Tuning the band gap of SnC (P6_3mc) by strain along [0001] under uniaxial stress

Aim: to find the strain along [0001] under uniaxial stress at which the band gap of SnC (P6_3mc) reaches 0.50 eV, within 0.01 eV. Method: PBE calculations in GPAW. Calculations can be carried out at the following settings only: -1.2, 0, +1.2 and +2.4 %.

Run 1, at 0 %, gives 0.70 eV.

Above target, direction unknown. Second run at +2.4 %: 0.50 eV.

The result agrees with the target of 0.50 eV to within the tolerance, so the search is complete after two runs.